We are given 8 crystals of space group Fm-3m that contain fluorine. We look for one whose minimum direct gap equals 5.4 eV to within 0.1 eV. Each candidate is calculated separately with PBEsol in FLEUR MaX-R8.1. Before these calculations, all structures had been relaxed with r2SCAN. Each candidate's mean atomic mass is given below. These values are known before the search begins.

```
candidate  mean atomic mass (u)
Cs2NaAlF6                  43.0
Cs2SiF6                    45.3
K2NaAlF6                   24.2
Rb2SiF6                    34.8
Cs2NiF6                    48.7
Rb2KAsF6                   39.9
K2SiF6                     24.5
Tl2SiF6                    61.2
```

We can use a trend found in earlier results for crystals of space group Fm-3m that contain fluorine. In these crystals, the minimum direct gap is mostly smaller where the mean atomic mass is higher. That guides our choice.

Step 1: calculate Rb2KAsF6. The result is 4.5 eV. That value is too low. A lower mean atomic mass should help, so we try K2SiF6 (24.5 u). The result is 7.6 eV. A straight line through the last two results puts the target at a mean atomic mass of about 35.4 u. Of the remaining crystals, Rb2SiF6 comes nearest, with 34.8 u. It gives 7.3 eV. Consider the range that the search rule and the earlier results allow. The wanted mean atomic mass lies between 34.8 u and 39.9 u. We check the untried candidates against this range. None of them falls inside it. The best result remains 4.5 eV, obtained for Rb2KAsF6.